It is to be determined at which biaxial strain in the (100) plane the volume per atom of MgZnO2 (Cm) reaches 11.980 Å³, within 0.010 Å³. This is answered by calculations with r2SCAN in the unnamed code. Runs are restricted to the settings -1, 0, +1 and +2 %.

The initial setting is -1 %, for which the calculation gives 11.693 Å³. So far the result is too low. It is known that stretching a crystal usually gives it more volume. The search is therefore moved to +1 %, and 11.902 Å³ is obtained. From a linear estimate based on the last two results, the target is expected near +1.7 %. The closest setting that can be used is +2 %, where 11.976 Å³ is obtained. The target is thereby met within the tolerance, so no further runs are made.